### Matching a target minimum direct gap within crystals of three elements

Using r2SCAN in VASP, candidates among 12 crystals of three elements are calculated one by one until one has a minimum direct gap within 0.20 eV of 2.04 eV.

From earlier calculations, the candidates have the volumes per atom shown in the table.

| candidate | volume per atom (Å³) |
|---|---|
| ZnCdTe2 (Cm) | 31.810 |
| LuGaO3 (Pnma) | 10.748 |
| CuBiBr4 (R-3m) | 28.663 |
| Cd2SeS (P-4m2) | 27.179 |
| Sc2Zr2O7 (Fd-3m) | 12.122 |
| Y2Br3N (Ibam) | 24.417 |
| AlGa2N3 (P-3m1) | 9.026 |
| MgZn5O6 (C222) | 11.855 |
| Zr2HfO6 (I4/mmm) | 10.875 |
| Li2CO3 (P6_3/mmc) | 9.374 |
| Ca3H2I4 (I4/mmm) | 39.115 |
| HgCdSe2 (Cm) | 29.324 |

Earlier results for crystals of three elements show that those with a larger volume per atom mostly have a smaller minimum direct gap. This guides the choice of the next candidate.

First comes CuBiBr4. Its minimum direct gap is 0.86 eV.

The result lies below the target, so Y2Br3N, whose volume per atom is smaller at 24.417 Å³, is tried. It gives 3.51 eV.

By a linear estimate from the last two results, the target lies at a volume per atom near 26.772 Å³. Closest among the rest is Cd2SeS, at 27.179 Å³, which gives 1.21 eV.

Based on the results so far and the search rule, the volume per atom of the wanted crystal should lie between 24.417 Å³ and 27.179 Å³. None of the untried candidates has a value there, so the search stops without a result. The closest value, 1.21 eV, belongs to Cd2SeS.